**Candidate crystals that contain boron for a prescribed shear modulus**

We seek a crystal with a shear modulus of 61.3 GPa, within 3.0 GPa, among 11 crystals that contain boron. Each candidate is calculated in turn with PET-OMat-S+D3(BJ), using UPET 0.3.1.

For each candidate, earlier calculations provide the mean nearest-neighbour distance. They are summarised below.

| candidate | structure | mean nearest-neighbour distance (Å) |
|---|---|---|
| Ga3BSbAs3 | Cm | 2.3086 |
| InBSbP | P3m1 | 2.1914 |
| In5BN6 | P31m | 1.9140 |
| Al5B2P7 | Imm2 | 2.1705 |
| In4BSb3As2 | Cm | 2.4903 |
| LiBS2 | I-42d | 2.0387 |
| InB5N6 | P-62m | 1.5179 |
| In3BN4 | Cmc2_1 | 1.8550 |
| B2PN | Cm | 1.6034 |
| AlB3P2N2 | Imm2 | 1.7018 |
| B6SbP5 | P31m | 1.9710 |

In crystals that contain boron, the shear modulus and the mean nearest-neighbour distance have mostly varied in opposite directions in earlier results. The search relies on this tendency when choosing candidates. For the first candidate, Ga3BSbAs3, the shear modulus is 37.5 GPa. The result is below the target. Moving to a smaller mean nearest-neighbour distance leads to Al5B2P7, whose mean nearest-neighbour distance is 2.1705 Å. The calculation gives 59.8 GPa. This crystal is therefore the one sought, and the search ends.